# Which pressure gives AlInAsP (Pmm2) the density I want

The question here is which pressure gives AlInAsP (Pmm2) a density of 4.205 g/cm³, within 0.006 g/cm³. I calculated it with PBE in VASP. The only settings available for runs are 0, 0.5, 1 and 2 GPa.

The first run, at 0 GPa, gives 4.140 g/cm³. The result so far is too low. Since pressure raises the density, I moved to 1 GPa, which gives 4.204 g/cm³. That is within the tolerance, so the search ends here.